The task is to find the thickness of a film with (111) faces at which the density of states near the Fermi level of Ni (fcc) reaches 1.717 states/eV per atom, within 0.008 states/eV per atom. This is answered by calculations with PBEsol in GPAW 26.7.0. A run may be performed at each of the settings 4, 6, 8 and 10 Å, but at no other setting.

The first run, at 4 Å, gives 1.884 states/eV per atom.

The first run, at the extreme setting, gave a value that was too high, which leaves only one direction open. The run at 8 Å comes next and yields 1.742 states/eV per atom.

The last step went in the right direction but not far enough, so the next run is made further on, at 10 Å. It gives 1.722 states/eV per atom.

The result agrees with the target of 1.717 states/eV per atom within the tolerance, so the search is complete after three runs.